**Screening crystals that contain tellurium for a wanted minimum direct gap**

Using VASP with optB86b-vdW, candidates among 14 crystals that contain tellurium are calculated one by one until one has a minimum direct gap of 1.410 eV, within 0.040 eV. Before these calculations, all structures had been relaxed using r2SCAN+D3(BJ).

Listed below is the mean atomic mass of every candidate, known in advance.

```json
[
  {"candidate": "BiSbTe3 (R3m)", "mean atomic mass (u)": 143},
  {"candidate": "As2Te3 (C2/m)", "mean atomic mass (u)": 107},
  {"candidate": "Mo3TeSeS4 (Cm)", "mean atomic mass (u)": 69},
  {"candidate": "Sn4TeSe4S3 (P3m1)", "mean atomic mass (u)": 85},
  {"candidate": "MoTeSe (R3m)", "mean atomic mass (u)": 101},
  {"candidate": "TiGeTe6 (C2/m)", "mean atomic mass (u)": 111},
  {"candidate": "GaTe (P-6m2)", "mean atomic mass (u)": 99},
  {"candidate": "Mo3TeSe5 (Cm)", "mean atomic mass (u)": 90},
  {"candidate": "Ga2TeSe (Cm)", "mean atomic mass (u)": 87},
  {"candidate": "AsPTe3 (C2/m)", "mean atomic mass (u)": 98},
  {"candidate": "Te2C (R-3c)", "mean atomic mass (u)": 89},
  {"candidate": "WMo3Te2S6 (Imm2)", "mean atomic mass (u)": 77},
  {"candidate": "GaInTe2 (P6_3mc)", "mean atomic mass (u)": 110},
  {"candidate": "HgPbTe2 (R3m)", "mean atomic mass (u)": 166}
]
```

Choice of candidate uses a trend from earlier results: among crystals that contain tellurium, those with a higher mean atomic mass mostly have a smaller minimum direct gap. The first calculation, for GaTe, gives 0.592 eV. The result lies below the target. The next candidate therefore has a lower mean atomic mass: Mo3TeSeS4, at 69 u, which gives 1.401 eV. It meets the target of 1.410 eV. This is the crystal sought.